Which of these 10 crystals that contain niobium reaches a mean nearest-neighbour distance of 1.9381 Å, to within 0.0300 Å? Candidates were calculated one by one, PBEsol in Quantum ESPRESSO 7.5. Known beforehand for each candidate is its mean atomic mass:

| candidate | structure | mean atomic mass (u) |
|---|---|---|
| Nb2W3 | Fmmm | 147.47 |
| LiNbS3 | Amm2 | 39.21 |
| Nb4Se3 | R-3m | 86.93 |
| NbCrO4 | I4_1md | 34.82 |
| HfTi3NbN5 | Imm2 | 48.50 |
| Nb3CN2 | Immm | 53.12 |
| NbMoN2 | P-6m2 | 54.22 |
| Nb3WO8 | Immm | 49.21 |
| ZrNbP | Pnma | 71.70 |
| Ta2NbSi6 | C222 | 69.26 |

Among crystals that contain niobium, a higher mean atomic mass has mostly gone with a larger mean nearest-neighbour distance in earlier results, so the search uses that. Ta2NbSi6 first: 2.5646 Å. That is above target. Next is NbCrO4, with a lower mean atomic mass of 34.82 u. Result: 1.9270 Å. This crystal meets the target within the tolerance. Total: two runs.